For GeSnBi4Te8 (single layer) I look for the strain along a shortest lattice vector under uniaxial stress that brings the ionisation energy to 5.247 eV within 0.008 eV. The runs are HSE06 calculations done in VASP. The structures used here had been relaxed beforehand with PBEsol, not with the method of the calculations themselves. I can only run calculations at the following settings: -1, 0, +1 and +2 %.

At 0 % the result is 5.146 eV. Too low. To find the direction I need a second point, and at -1 % I obtain 5.089 eV. From the last two runs, a straight line points to about +1.8 %. At +2 %, the nearest available setting, the result is 5.250 eV. This is within the tolerance, so I stop here.